# Finding the biaxial strain in the (0001) plane that gives WMo3Se4S4 (P3m1) a chosen in-plane stress

Which biaxial strain in the (0001) plane gives WMo3Se4S4 (P3m1) an in-plane stress of −5.413 GPa, within 0.500 GPa? To find out, we calculate the in-plane stress with PBE+D3(BJ) in VASP 6.6.1 at several settings. We can carry out runs at -2, -1, +1 and +2 % and at no other settings.

We begin at −1 % and obtain −2.643 GPa. So far the value is too high. Physics gives a clear hint here: more stretching needs more tensile stress. Following that hint, we move to −2 % and obtain −5.497 GPa. This is within the tolerance, and the search ends here after two runs. Interpolation between the runs places exactly −5.413 GPa at about −1.97 %.